At which biaxial strain in the (0001) plane does Al2GaN3 (P-3m1) have a minimum direct gap of 2.52 eV, within 0.02 eV? The calculations below, done with PBE in VASP, answer this. We can only run the calculations at -1.2, 0, +1.2 and +2.4 %.

The first setting is +2.4 %. The result is 2.31 eV.

With the first run at the limit of the range giving a value that was too low, every remaining setting lies on one side of it. Next in line was +1.2 %, which gave 2.53 eV.

That is within the tolerance of the target, so the search ends here.

By interpolation, the exact target of 2.52 eV lies at about +1.25 %.